### Matching a wanted Grüneisen parameter within crystals of the Cu3Au type

This search looks for a crystal with a Grüneisen parameter of 2.373, within 0.020, among 11 crystals of the Cu3Au type. Each candidate in turn gets a PBEsol calculation in VASP.

Earlier calculations give the bulk modulus of each candidate, as listed below.

```
candidate,bulk modulus (GPa)
ZrPt3,251.4
LiCu3,108.9
Ag3Pd,137.3
AgPt3,241.9
Ag3Pt,153.2
Ni3Pb,168.7
LiAg3,85.5
LiAu3,130.5
AlCu3,150.0
LiPt3,212.7
CdAu3,146.9
```

Earlier results for crystals of the Cu3Au type show that those with a higher bulk modulus mostly have a larger Grüneisen parameter. This guides the choice of the next candidate.

We start with LiAg3, which gives 1.964.

This is too low, so the next candidate has a higher bulk modulus: Ag3Pd, at 137.3 GPa. It gives 2.353.

The search therefore ends with this crystal as the one sought.